The aim is a density of 5.578 g/cm³ (tolerance 0.004 g/cm³) for Ga2In3As5 (I-4m2), to be reached by varying the biaxial strain in the (100) plane. Calculations use GFN1-xTB in tblite 0.8.0. Only the settings -1.5, -1, -0.5 and 0 % are admissible for the calculations.

We start at 0 % and obtain 5.548 g/cm³.

The value obtained so far is too low. It is known that stretching a crystal usually lowers its density, so the search moves to -0.5 % and obtains 5.576 g/cm³. This lies within the tolerance, and the search ends after two runs.